Searching films with (11-20) faces for a target ionisation energy

Among 9 films with (11-20) faces, we look for a crystal whose ionisation energy equals 4.97 eV within 0.08 eV. Each candidate is calculated in turn with LDA in CP2K. Before these calculations, the crystal structures are relaxed with r2SCAN. Earlier calculations provide the band gap for every candidate, as the following table shows.

| candidate | crystal structure | film | band gap (eV) |
|---|---|---|---|
| Si3Ge4C(11-20) | R3m | 3.7 Å | 0.7 |
| Al2O3(11-20) | R3m | 6.0 Å | 4.0 |
| CdHg2Te2Se(11-20) | P3m1 | 9.2 Å | 0.9 |
| ScTlS2(11-20) | P6_3/mmc | 7.5 Å | 1.7 |
| CdSiSbN(11-20) | P3m1 | 3.9 Å | 1.7 |
| AlGaAsP(11-20) | P3m1 | 3.9 Å | 1.9 |
| GaInSb2(11-20) | R3m | 8.9 Å | 0.6 |
| La2SO2(11-20) | P-3m1 | 4.0 Å | 2.6 |
| CdHClO(11-20) | P6_3mc | 5.5 Å | 2.7 |

In earlier results for films with (11-20) faces, the ionisation energy is mostly higher where the band gap is larger. This guides which candidate we examine next.

The first candidate, AlGaAsP(11-20), gives 5.79 eV.

Since the result is too high, the next candidate has a smaller band gap. For CdHg2Te2Se(11-20) (0.9 eV), we obtain 5.30 eV.

To bring the value down, we select GaInSb2(11-20), whose band gap of 0.6 eV is smaller, and obtain 4.74 eV.

A linear estimate from the last two points suggests a band gap near 0.7 eV. The closest remaining candidate is Si3Ge4C(11-20), at 0.7 eV, giving 4.96 eV.

This crystal meets the requirement, and no further candidates need checking.